The search covers 14 crystals of three elements. Sought: a Debye temperature of 635 K within 20 K, calculated with MACE-MPA-0+D3(BJ) in MACE 0.3.16, one candidate per run.

Known volume per atom per candidate, taken from previous calculations:

```
candidate,volume per atom (Å³)
AlInBi2 (F-43m),34.70
Sc7AlN8 (Fmm2),12.69
CaBeO4 (P2_1/c),9.64
LaYS3 (P3m1),24.49
Ga5BN6 (R3),10.23
Li2AgI3 (Cmc2_1),32.38
ZrGeO4 (P-42_1m),11.28
LiBrO3 (R3m),16.58
ZnHgS2 (R3m),22.61
Zn3Cd5S8 (Cm),22.90
Ca2PtO4 (Pbam),12.50
SrCa2O3 (Immm),15.77
NaLiS2 (P-3m1),18.45
Al2SeS2 (Imm2),22.20
```

Among crystals of three elements, those with a larger volume per atom have mostly had a lower Debye temperature in earlier results. The choice follows this trend.

First candidate: LaYS3, with a Debye temperature of 232 K. Being below the target, this result points to a crystal with a smaller volume per atom. Ga5BN6, whose volume per atom is 10.23 Å³, gives 629 K. This crystal meets the target within tolerance, found after two runs. End of search.